Screening crystals that contain tin for a target band gap

Aim: find among 12 crystals that contain tin one whose band gap is 3.3 eV, within 0.2 eV. Candidates are run one by one with MS2 in VASP 6.6.1. The crystal structures had been relaxed beforehand with r2SCAN+rVV10.

For guidance, the known mean atomic mass of each candidate:

```
candidate    structure  mean atomic mass (u)
Ge2SnSb2Te6        R3m                115.74
SnSeS               Pm                 76.58
Sr2GeSnF8         P4mm                 43.21
SiSnPbC            R3m                 91.50
GeSnSeS         P2_1/m                 75.59
Ca2GeSnF8         P4mm                 35.29
Sn4TeSe2S           Pm                 99.06
Ge2SnSb2S6         R3m                 63.62
Ge2SnSb2Se6        R3m                 89.21
GeSnPb2F8         P4mm                 63.14
SnSe              Pnma                 98.84
NbSn2BiO6           R3                 63.53
```

Previous results suggest that, for crystals that contain tin, the band gap is mostly smaller where the mean atomic mass is higher. Candidates are picked with this in mind. A first run on Ca2GeSnF8 returns a band gap of 3.8 eV. As the result is above the target, the next candidate should have a higher mean atomic mass. Sr2GeSnF8, at 43.21 u, comes out at 3.8 eV. That is too high, so a crystal with a higher mean atomic mass is next: GeSnPb2F8, whose mean atomic mass is 63.14 u. It gives 3.4 eV. That is the one. Three runs in all.